Calculations with PBE in VASP determine the pressure at which the mean nearest-neighbour distance of ZrHf3Si4 (Pmm2) comes to 2.6920 Å, within 0.0010 Å. Settings other than 0, 3, 6, 9 and 12 GPa are not available.

Starting at 0 GPa gives 2.7173 Å.

The current value is too high. It is known that pressure usually brings the atoms closer together, so the search moves to 6 GPa and obtains 2.7051 Å.

A straight line through the last two runs reaches the target at about 12.4 GPa. The nearest available setting, 12 GPa, gives 2.6919 Å.

This meets the target within the tolerance, and no further runs are needed.